Using Quantum ESPRESSO and PBEsol, we sought the pressure at which the minimum direct gap of BaTiO3 (P4mm) comes to 2.151 eV, with a tolerance of 0.010 eV. Runs are available only at 0, 2, 4 and 8 GPa.

First result: 2.230 eV, at 0 GPa. Since the first run was already at an end of the range and came out too high, all remaining settings lie on one side. 2 GPa is next and gives 2.174 eV. Right direction, too short a step. Going on to 4 GPa gives 2.115 eV. Between the neighbouring settings 2 GPa and 4 GPa the result passes 2.151 eV, but neither lies within tolerance. The best available is 2 GPa, giving 2.174 eV. A linear estimate places the target at about 2.8 GPa.